To find where the lattice parameter c of Co2CuPtO4 (P2/c) equals 4.8170 Å within 0.0030 Å, we vary the pressure and calculate each setting with PBEsol in VASP 6.6.1. We compute this quantity only at 0, 2, 4 and 6 GPa.

Starting at 0 GPa, we obtain a value of 4.8545 Å. So far the value is too high. The known trend that pressure usually shortens the lattice parameters points toward 2 GPa, and the run there produces 4.8363 Å. From a linear estimate, the target lies at about 4.1 GPa. The nearest setting we can use is 4 GPa, and it yields 4.8188 Å. This meets the target: 4 GPa gives 4.8188 Å.